Target: a density of 4.02 g/cm³ for Al10CoMo (R-3), within 0.01 g/cm³. Setting varied: biaxial strain in the (0001) plane. Method: LDA in CP2K 2026.2. The data set covers 0, +0.8, +1.6 and +2.4 % and no other settings.

The first run, at 0 %, gives 4.11 g/cm³.

The value so far is too high. Since stretching a crystal usually lowers its density, the next run uses +1.6 %. It gives 4.02 g/cm³. The result is within the tolerance, so no further run is needed.